TiSiO4 (Cmmm): finding the right strain along [100] under uniaxial stress for a target mean nearest-neighbour distance

Task: tune the strain along [100] under uniaxial stress until TiSiO4 (Cmmm) has a mean nearest-neighbour distance of 1.8506 Å, within 0.0006 Å. All runs are PBE in ABINIT. The available settings are limited to 0, +0.8, +1.6 and +2.4 %, and the answer must be sought among these.

At 0 % the first run comes out at 1.8381 Å.

The value so far is too low. Since stretching a crystal usually moves its atoms apart, the next run uses +0.8 %, which gives 1.8419 Å.

Drawing a straight line through the last two points puts the target near +2.63 %. So next is +2.4 %: 1.8504 Å.

Close enough to 1.8506 Å, so we're done.